Dependence of the volume per atom of LaAs (rock salt) on biaxial strain in the (001) plane

Target: volume per atom of LaAs (rock salt) equal to 27.102 Å³ (tolerance 0.070 Å³). Varied: biaxial strain in the (001) plane. Method: PBEsol, GPAW. No runs are provided outside the set -3, -2, -1 and 0 %.

Run 1: 0 %, result 28.550 Å³. Value so far: too high. Physically, stretching a crystal usually gives it more volume. The search therefore moves to -2 %, with the result 27.564 Å³. A straight line through the last two runs reaches the target at about -2.9 %. The nearest available setting is -3 %, which gives 27.074 Å³. This is within the tolerance, and the search ends.